## The mean nearest-neighbour distance of CdPtC2 (P4/nmm) as a function of pressure

For CdPtC2 (P4/nmm), we seek the pressure giving a mean nearest-neighbour distance of 1.7519 Å, with a tolerance of 0.0010 Å, from PBE calculations carried out in VASP. Calculations are available only at 0, 5, 10 and 15 GPa.

The calculation at 0 GPa, the starting point, gives 1.7746 Å. It is known that pressure usually brings the atoms closer together. As the result was too high, the search moved to 5 GPa and obtained 1.7671 Å. Drawing a straight line through the last two results gives about 15.1 GPa for the target. At 15 GPa, the nearest setting available, the result is 1.7517 Å. This value falls within the tolerance, and no further runs are needed.